Using PBEsol in VASP, we determine the strain along [0001] under uniaxial stress at which Sn3Te2Se (P-3m1) attains a transverse strain of 0.36 %, to within 0.03 %. We compute this quantity only at -1, -0.5, +0.5 and +1 %.

A first calculation at +0.5 % gives -0.16 %. With the current value too low, we turn to -1 %, because a crystal that is stretched in one direction usually shrinks across it. This run yields 0.34 %. The result meets the tolerance, and no further runs are needed.